The task: find the share of W replaced by In that gives WTe2 (sheet) a distance to the site's neighbours of 2.9301 Å, within 0.0030 Å. We calculate with PET-OMat-S in UPET 0.3.1. The runs exist for 0, 8.33, 14.29 and 25 %, and for no other settings.

We start at 14.29 %. The result is 2.9232 Å. We fall short of the target. A second run at 25 % shows the direction. It gives 2.9300 Å. The result is within the tolerance, so no further run is needed.